We look for the biaxial strain in the (010) plane at which SnSiO4 (Cmmm) has a minimum optical phonon frequency of 151.6 cm⁻¹, within 2.0 cm⁻¹, and run PBEsol calculations in VASP 6.6.1 to find it. Only -1, -0.5, 0, +0.5 and +1 % are available as settings for the runs.

At 0 %, the first calculation yields 135.0 cm⁻¹.

The result falls short, and a single run does not tell us which way to move. A run at +1 % gives 151.4 cm⁻¹.

The result falls within the tolerance, and we stop after two runs.